**The in-plane stress of RbBa4Sb3O (I4/mcm) versus the biaxial strain in the (001) plane, and where it meets the target**

Which biaxial strain in the (001) plane brings the in-plane stress of RbBa4Sb3O (I4/mcm) to 0.385 GPa, give or take 0.080 GPa? The calculations below, done with SevenNet-0 in SevenNet, settle it. The available runs are at -2, -1, +1 and +2 %, and computing at any other setting was not possible.

The first run, at +2 %, gives 0.966 GPa.

Here the physics helps: more stretching needs more tensile stress. With the current value too high, the search moves to −1 %, giving −0.291 GPa.

From a linear estimate through the last two runs, the target should be near +0.6 %. The closest available setting, +1 %, gives 0.398 GPa.

Close enough: the result is within tolerance, and three runs were needed in total.

Below is each run mentioned above, listed in the order it was made.

```
strain (%),in-plane stress (GPa)
2,0.966
-1,-0.291
1,0.398
```